For Ga3AlAs4 (Cm), we search for the biaxial strain in the (001) plane that brings the strain normal to the plane to 0.4 %, allowing a deviation of 0.1 %. All runs use PBEsol in the unnamed code. Only the following settings are available for runs: -1, -0.5, +0.5 and +1 %.

We begin at +0.5 % and obtain -0.4 %.

The value so far is too low. Since a crystal that is stretched in a plane usually gets thinner across it, the next setting should be -0.5 %. The run at -0.5 % gives 0.4 %.

The value falls within the tolerance, so no further runs are needed. In all, the search took two runs.